# Choosing the share of In replaced by Bi for GaIn3O6 (R3) to reach a set mean nearest-neighbour distance

For GaIn3O6 (R3), the aim is a mean nearest-neighbour distance of 2.106 Å within 0.002 Å. The share of In replaced by Bi is varied, and each setting is calculated with PBE in Quantum ESPRESSO 7.5. We were able to run the calculations at 0, 33.3, 66.7 and 100 %, and at no other settings.

A first calculation at 100 % gives a value of 2.135 Å.

The starting setting was at one end of the range, and the value it produced is too high. This leaves only settings on one side to try. We therefore continue with 66.7 %, which yields 2.107 Å.

This lies within the tolerance, which completes the search.